Runs with LDA in SIESTA 5.4.2 were used to locate the pressure at which the band gap of Mg2ZnCdO4 (R-3m) equals 2.265 eV to within 0.020 eV. We can run the calculations at 0, 5, 10 and 15 GPa and at no other setting.

Starting at 0 GPa, the result is 2.014 eV.

The opening run was at the limit of the settings and gave too low a value. All other settings are therefore on the same side, and 5 GPa came next. It returned 2.144 eV.

Linearly, the last two runs point to about 9.7 GPa. The nearest setting is 10 GPa, and the calculation there gives 2.263 eV.

That meets the target within the tolerance, and the search ends there.